Picking a crystal by band gap among crystals that contain indium

I wanted one of 15 crystals that contain indium with a band gap of 0.62 eV, within 0.04 eV. The candidates were calculated one by one with PBEsol in FLEUR MaX-R8.1. Before these calculations, the structures had been relaxed with PBE, which is another method. Here are the candidates with their known mean atomic mass:

```
candidate          mean atomic mass (u)
Sc3InN4 (C2/m)                    38.21
LiInTe2 (I4/mcm)                  94.24
Sc6AlInN8 (Pmmm)                  32.72
Al4InP5 (R3m)                     37.76
GaInP2 (R3m)                      61.62
Sc3InN4 (R-3m)                    38.21
In3Ag7 (C2)                      109.95
GaInAsN (R3m)                     68.37
InBi (P4/nmm)                    161.90
Y2In (P6_3/mmc)                   97.54
InS (I4/mcm)                      73.44
InFe2Co4Si (R-3m)                 61.29
ScGa6InN8 (R-3m)                  43.14
Sr2AlIn2Pb (P3m1)                106.51
InSb (Pmmn)                      118.29
```

Looking at earlier results for crystals that contain indium, those with a higher mean atomic mass tend to have a smaller band gap. I used that to pick candidates.

GaInP2 comes first, at 0.45 eV. That's below the target. Next is ScGa6InN8, whose mean atomic mass is lower at 43.14 u, and it gives 0.59 eV. So the answer is ScGa6InN8, with 0.59 eV (0.62 eV wanted), found after two runs.